# Candidates from crystals of space group P6_222 for a given band gap

Using VASP 6.6.1 with HSE06, candidates among 8 crystals of space group P6_222 are calculated one by one until one has a band gap of 5.012 eV, within 0.300 eV. Before these calculations, all structures had been relaxed using r2SCAN. The mean atomic mass, already known, is listed for each candidate:

| candidate | mean atomic mass (u) |
|---|---|
| WAs2 | 111.23 |
| CO2 | 14.67 |
| CrSi2 | 36.06 |
| SnO2 | 50.24 |
| GeO2 | 34.88 |
| BeF2 | 15.67 |
| SiO2 | 20.03 |
| TiO2 | 26.62 |

Among crystals of space group P6_222, a higher mean atomic mass mostly goes with a smaller band gap, according to earlier results. The choice follows this.

Run 1 is SnO2. Result: 3.673 eV. To bring the value up, CrSi2 is chosen (mean atomic mass 36.06 u, lower). Result: 1.401 eV. The rule of thumb fails for CrSi2: its result lies further off. The mean atomic mass is only a rough guide. To bring the value up, CO2 is chosen (mean atomic mass 14.67 u, lower). Result: 8.503 eV. A straight line through the last two results puts the target at a mean atomic mass of about 25.18 u. Nearest among those left is TiO2 (26.62 u), which gives 4.975 eV. Close enough to 5.012 eV, so this crystal is the answer. Stopped after four runs.